# Selecting a crystal by linear thermal expansion coefficient at 300 K among crystals of space group Fm-3m that contain oxygen

Which of 8 crystals of space group Fm-3m that contain oxygen has a linear thermal expansion coefficient at 300 K of 9.5 ×10⁻⁶/K, within 0.2 ×10⁻⁶/K? The linear thermal expansion coefficient at 300 K is calculated with PET-OMAD-S in UPET 0.3.1, one candidate at a time.

Each candidate's shear modulus, known from earlier calculations, is given in the following table.

| candidate | shear modulus (GPa) |
|---|---|
| Ba2ZnWO6 | 58.3 |
| Ba2ZrTiO6 | 98.9 |
| Ba2HfTiO6 | 103.5 |
| Ba2NbAlO6 | 96.3 |
| Ba2ZnTeO6 | 62.9 |
| Ba2TiNbO6 | 103.3 |
| Sr6SnPbO2 | 36.2 |
| Ba2TiSnO6 | 98.8 |

Guiding the choice here is a trend from earlier results for crystals of space group Fm-3m that contain oxygen, in which a higher shear modulus mostly comes with a smaller linear thermal expansion coefficient at 300 K. Ba2ZnWO6 is the first candidate. Its linear thermal expansion coefficient at 300 K is 11.5 ×10⁻⁶/K. Too high. Next comes Ba2ZnTeO6, whose shear modulus is higher at 62.9 GPa, and it gives 13.8 ×10⁻⁶/K. Contrary to the rule of thumb, the value for Ba2ZnTeO6 is further from the target, so more than shear modulus matters. The search proceeds. Ba2TiSnO6 follows, as its shear modulus of 98.8 GPa is higher and the last result was too high. The result is 9.7 ×10⁻⁶/K. With the target of 9.5 ×10⁻⁶/K met within the tolerance, this crystal is the one that was looked for.